The aim is to find the pressure at which InSe (R3m) has a c-axis lattice thermal conductivity at 300 K of 1.6 W/(m K), to within 0.2 W/(m K). Runs are made with rev-vdW-DF2 in Quantum ESPRESSO. The available settings are 0, 2, 4 and 6 GPa. Runs at other values are not possible.

At 4 GPa the result is 4.3 W/(m K). The result lies above the target. To find the direction, a second point is calculated at 6 GPa. It gives 5.2 W/(m K).

The direction was wrong, so we turn around and run at 0 GPa. The result is 1.5 W/(m K). With this, the target 1.6 W/(m K) is met within the tolerance. The search is complete. If the runs are interpolated, the value 1.6 W/(m K) is reached at roughly 0.14 GPa.